# Locating the biaxial strain in the (11-20) plane at which ZrFe6Ge6 (P6/mmm) attains a given density

Using VASP 6.6.1 with r2SCAN, we determine the biaxial strain in the (11-20) plane at which the density of ZrFe6Ge6 (P6/mmm) comes to 7.76 g/cm³, allowing a tolerance of 0.03 g/cm³. Runs are limited to -2.4, -1.2, 0, +1.2 and +2.4 %, and no intermediate settings are available.

Starting at 0 %, we obtain 7.90 g/cm³. So far the value is too high. It is known that stretching a crystal usually lowers its density. The search therefore moves to +1.2 %, which gives 7.75 g/cm³. The result is within the tolerance of the target value, so no further runs are needed.